Which value of the biaxial strain in the (001) plane gives AlGa2As3 (I-4m2) the wanted minimum direct gap

We sought the biaxial strain in the (001) plane at which the minimum direct gap of AlGa2As3 (I-4m2) reaches 1.726 eV, within 0.030 eV. The minimum direct gap was calculated with HSE06@PBE in GPAW. Structural relaxation had been done with r2SCAN before these calculations. Only -2.4, -1.2, 0, +1.2 and +2.4 % are available as settings for the runs.

The first run, at -2.4 %, gives 1.792 eV. Since the first run used an extreme setting and came out too high, the search could only continue in one direction. 0 % was next and gave 1.634 eV. A straight line through the last two runs points to about -1.4 %. The run at -1.2 %, the nearest setting, gives 1.728 eV. The target is reached at -1.2 %, with 1.728 eV. In total we made three runs.